Question: which share of Ge replaced by Si gives ZnGeN2 (Pna2_1) a volume per atom of 10.657 Å³, within 0.060 Å³? It is answered by runs with MACE-MPA-0 in MACE. The setting must be one of 0, 25, 50, 75 and 100 %, as no other runs are possible.

To begin, 75 % is tried, giving 10.929 Å³. Too high so far. A second run at 50 %, needed to see the direction, gives 11.235 Å³. Drawing a straight line through the last two results puts the target at about 97 %, so 100 % is run next and gives 10.630 Å³. That result is close enough to the target of 10.657 Å³, and the search stops after three runs.